Among 14 crystals that contain phosphorus, one with a longitudinal speed of sound of 5.4 km/s (tolerance 0.2 km/s) is sought. Each candidate is calculated in turn at the PET-OMat-S level in UPET 0.3.1.

Values of mean nearest-neighbour distance for each candidate, from earlier calculations, are listed below.

| candidate | structure | mean nearest-neighbour distance (Å) |
|---|---|---|
| CoReP | Pnma | 2.22 |
| AlBP2 | P3m1 | 2.09 |
| TiNbPC | R3m | 2.29 |
| MnFeP | P-62m | 2.29 |
| Al2In3P5 | I-4m2 | 2.48 |
| In4CdP4Se | R3m | 2.58 |
| SnP | rock salt | 2.80 |
| Al5SbAs3P | Cm | 2.47 |
| Ca2PBr | R-3m | 2.93 |
| Hf2Ni8AsP3 | Amm2 | 2.31 |
| CdPbP2 | I-42d | 2.61 |
| TaNb3P4 | C2/m | 2.50 |
| CuPdP | P-62m | 2.40 |
| B3AsP2 | Pmm2 | 1.99 |

For crystals that contain phosphorus, earlier results indicate that a larger mean nearest-neighbour distance mostly goes with a lower longitudinal speed of sound. The next candidate is chosen on this basis.

First run: MnFeP, with a longitudinal speed of sound of 6.7 km/s. The result exceeds the target. The next candidate has a larger mean nearest-neighbour distance: Al2In3P5 (2.48 Å), which gives 5.5 km/s. This is the required crystal. The search is complete after two runs.